The target is a volume per atom of 9.49 Å³ ± 0.01 Å³ for B2AsN (P-4m2). The strain along [001] under uniaxial stress is varied and each setting is evaluated with r2SCAN+rVV10 in VASP. Calculations are available only at the following settings: -1.6, -0.8, 0, +0.8 and +1.6 %.

The first setting, 0 %, yields 9.54 Å³. The current value is too high. Since stretching a crystal usually gives it more volume, the next run uses -0.8 % and gives 9.49 Å³. This meets the target of 9.49 Å³ within tolerance, and the search stops.